# Finding the biaxial strain in the (0001) plane that gives CdSnO3 (R-3) a target mean nearest-neighbour distance

I wanted to find the biaxial strain in the (0001) plane at which the mean nearest-neighbour distance of CdSnO3 (R-3) reaches 2.098 Å, within 0.001 Å, using PBEsol+D3 calculations in SIESTA. My runs are restricted to a fixed set of settings, namely -1.5, -1, -0.5 and 0 %.

The first run, at 0 %, gave 2.103 Å. The value so far is too high. Since stretching a crystal usually moves its atoms apart, I moved to -0.5 %, which gave 2.098 Å. The result lies within the tolerance of the target, so no further runs are needed.